For MoSiGe (I4mm), the question is which thickness of a film with (110) faces yields a surface energy of 1.91 J/m² within 0.01 J/m². Calculations with PBE, carried out in Quantum ESPRESSO, provide the answer. It should be kept in mind that the calculations were restricted to 4.6, 7, 9.3 and 11.6 Å.

We begin at 7 Å, where the calculation yields 1.87 J/m². The value is too low, but with only one point the direction is unclear. A run at 11.6 Å gives 1.91 J/m². The value falls within the tolerance, and the search stops here, having used two runs.